## Setting the mean nearest-neighbour distance of ZrHfO4 (Cmmm) by adjustment of the strain along [100] under uniaxial stress

We seek the strain along [100] under uniaxial stress at which ZrHfO4 (Cmmm) attains a mean nearest-neighbour distance of 2.0904 Å, within 0.0002 Å, using PBEsol calculations in VASP. Calculations are, however, available only at 0, +1, +2 and +3 %, so the answer must be drawn from these settings alone.

We begin at +3 %, which gives 2.0909 Å.
Because stretching a crystal usually moves its atoms apart, a value that is too high indicates which side of the range to explore. The next run, at +1 %, yields 2.0870 Å.
Between +1 % and +3 % the target must be crossed, and so +2 % is chosen next. The result is 2.0904 Å.
This falls within the tolerance, and the search concludes after three runs.